Which of 14 point defects in crystals that contain zirconium has a change in volume per atom of 6.420 %, within 0.300 %? We calculate the change in volume per atom for one candidate at a time. Each run uses r2SCAN+D3(BJ) in VASP 6.6.1.

For each candidate, the distance to the site's neighbours is already known from previous calculations. The table collects them.

\begin{tabular}{lrrr}
\hline
candidate & crystal structure & defect & mean distance to neighbours (Å) \\
\hline
ZrTiS4 & P-3m1 & 12.5\% P & 2.479 \\
ZrHf2SeS5 & P3m1 & 12.5\% V & 2.506 \\
ZrTiPt2Te8 & P2/m & 12.5\% Bi & 2.771 \\
Zr2TiVS8 & P-3m1 & Se-doped, cell of 36 atoms & 2.574 \\
ZrSn3S8 & C2/m & 6.25\% Sb & 2.751 \\
ZrSnS4 & P3m1 & Ga-doped, cell of 24 atoms & 2.494 \\
ZrSe3 & P2\_1/m & 25\% La & 3.022 \\
ZrSnTe4 & P-3m1 & Bi-doped, cell of 24 atoms & 3.051 \\
ZrHf2S6 & P-3m1 & As-doped, cell of 36 atoms & 2.694 \\
ZrHfTe2S2 & Pm & 25\% As & 2.616 \\
ZrHfS4 & C2/m & 16.7\% Bi & 2.745 \\
ZrHfTe2Se2 & P3m1 & 25\% Bi & 3.149 \\
ZrTe2 & CdI2 type & Ta-doped, cell of 27 atoms & 2.821 \\
ZrSnSe4 & P-3m1 & Ga-doped, cell of 24 atoms & 2.625 \\
\hline
\end{tabular}

The choice is guided by earlier results for point defects in crystals that contain zirconium. In those, the distance to the site's neighbours and the change in volume per atom mostly increase together. A larger distance to the site's neighbours therefore points to a larger change in volume per atom.

1. The first candidate is Se-doped Zr2TiVS8. Its change in volume per atom comes out as 0.558 %.
2. The result is below the target. The next candidate should have a larger distance to the site's neighbours. We take ZrSe3 with 25% La, whose distance to the site's neighbours is 3.022 Å. It gives 6.589 %.

This crystal meets the tolerance. The search ends after two runs.